**Finding the pressure that gives Mg2SeS (P3m1) the wanted lattice parameter c**

Our goal here: a lattice parameter c of 6.60 Å for Mg2SeS (P3m1), within 0.01 Å, by choosing the right pressure. All runs are done with PET-OMAD-S in UPET. The settings we are able to run are 0, 1, 2 and 4 GPa, and no others.

Our starting point is 2 GPa, with a result of 6.51 Å.

A value that is too low has to be corrected, and because pressure usually shortens the lattice parameters, the correction means going to 1 GPa. That run gives 6.56 Å.

A straight line through the last two runs reaches the target at about 0.2 GPa. The nearest setting available is 0 GPa, which gives 6.60 Å.

That falls within the tolerance, so the search is finished.